I want to find the number of layers at which the band gap of WMoS4 (C2/m) reaches 1.22 eV, within 0.04 eV, using PBE+D3(BJ) calculations in GPAW 26.7.0. The settings open to me are 1, 2, 3 and 4 layers, and nothing else.

I started at 1 layer and got 1.78 eV.

My starting point was already at the end of the range, and the result there was too high. That leaves only one direction to go, so the next run was 2 layers, which gave 1.23 eV.

Good enough: the result is within tolerance, and I made two runs in total.